Finding the strain along [111] under uniaxial stress that gives Si (diamond) the wanted band gap

At which strain along [111] under uniaxial stress does Si (diamond) have a band gap of 0.463 eV? We accept a deviation of 0.020 eV. The calculations use r2SCAN in VASP. Pick the setting from this list: -3, -2, -1 and 0 %. Other values cannot be run.

The search starts at 0 %, with a result of 0.786 eV.

Our first run took an end setting. The value came out too high. So we can only move in one direction. We try −2 % and get 0.586 eV.

We draw a straight line through the last two results. It meets the target at about −3.2 %. We run at −3 %, the closest setting we have, and get 0.456 eV.

The result is within the tolerance. The search is done.